A crystal with the wanted change in volume per atom among gallium-doped crystals

The question is which of 11 gallium-doped crystals has a change in volume per atom of 1.372 %, within 0.100 %. I calculate the change in volume per atom with MACE-MPA-0 in MACE, one candidate at a time.

The table below lists the distance to the site's neighbours of each candidate from earlier calculations.

```json
[
  {"candidate": "Rh3Se8", "crystal structure": "R-3", "defect": "Ga-doped, cell of 33 atoms", "mean distance to neighbours (Å)": 2.644},
  {"candidate": "Mo3Si", "crystal structure": "Pm-3n", "defect": "Ga-doped, cell of 32 atoms", "mean distance to neighbours (Å)": 2.780},
  {"candidate": "Si3N4", "crystal structure": "I-43d", "defect": "Ga-doped, cell of 28 atoms", "mean distance to neighbours (Å)": 1.908},
  {"candidate": "Mg2SnSe3", "crystal structure": "Immm", "defect": "Ga-doped, cell of 30 atoms", "mean distance to neighbours (Å)": 2.896},
  {"candidate": "AlMoB", "crystal structure": "Cmcm", "defect": "Ga-doped, cell of 30 atoms", "mean distance to neighbours (Å)": 2.408},
  {"candidate": "Mg6ZnO7", "crystal structure": "C2/m", "defect": "Ga-doped, cell of 42 atoms", "mean distance to neighbours (Å)": 2.074},
  {"candidate": "ZnGeO3", "crystal structure": "R-3", "defect": "Ga-doped, cell of 40 atoms", "mean distance to neighbours (Å)": 2.007},
  {"candidate": "KMgF3", "crystal structure": "cubic perovskite", "defect": "Ga-doped, cell of 40 atoms", "mean distance to neighbours (Å)": 1.962},
  {"candidate": "FeGe", "crystal structure": "P2_13", "defect": "Ga-doped, cell of 32 atoms", "mean distance to neighbours (Å)": 2.700},
  {"candidate": "MnZn4Se5", "crystal structure": "R3m", "defect": "Ga-doped, cell of 30 atoms", "mean distance to neighbours (Å)": 2.503},
  {"candidate": "Al3In2Sb5", "crystal structure": "R3m", "defect": "Ga-doped, cell of 30 atoms", "mean distance to neighbours (Å)": 2.676}
]
```

I let earlier results for gallium-doped crystals guide the choice. In those, the change in volume per atom is mostly smaller where the distance to the site's neighbours is larger.

The first candidate is Ga-doped Mo3Si, with a change in volume per atom of 0.469 %. Too low, so I move to a smaller distance to the site's neighbours. Ga-doped MnZn4Se5 has 2.503 Å and comes out at 0.180 %. The value for Ga-doped MnZn4Se5 moves away from the target, which shows that the distance to the site's neighbours is not the whole story. Since the result lies below the target, I pick Ga-doped Mg6ZnO7, whose distance to the site's neighbours is smaller at 2.074 Å. It gives 1.017 %. Since the result lies below the target, I pick Ga-doped KMgF3, whose distance to the site's neighbours is smaller at 1.962 Å. It gives 1.380 %. This lies within the tolerance, so the search ends with this crystal after four runs.